### The density of crystals of four elements and the choice of a candidate

Among 10 crystals of four elements, a crystal is sought whose density is 8.20 g/cm³, within 0.30 g/cm³. Each candidate is calculated in turn with SevenNet-l3i5, using SevenNet.

The following table lists the mean atomic mass of each candidate, which is already known.

```
candidate    structure  mean atomic mass (u)
Na8NbGaO8         C2/m                    26
HfNbW2N4          P3m1                    87
Sr2Au3Sb3O8        R32                    79
ScInCd3O6          R3m                    54
GeSb2Te2Se2      I-4m2                   104
ScMnBi2O6           R3                    61
Sr3Nb2SnO9       P-3m1                    47
La2AlFeO6       P4/mmm                    46
Mg3AlInO6          R3m                    28
Ta3Nb3C2N           P3                    96
```

Within crystals of four elements, earlier data show that crystals with a higher mean atomic mass mostly also have a higher density. This is used to direct the search. The calculation for Mg3AlInO6, the first candidate, gives a density of 3.97 g/cm³. The result falls short of the target, so the search turns to a higher mean atomic mass. With ScMnBi2O6, whose mean atomic mass is 61 u, the value is 7.54 g/cm³. The value lies below the target. The next candidate has a higher mean atomic mass: Sr2Au3Sb3O8, at 79 u, which gives 8.23 g/cm³. This crystal is the one sought, and the search ends here.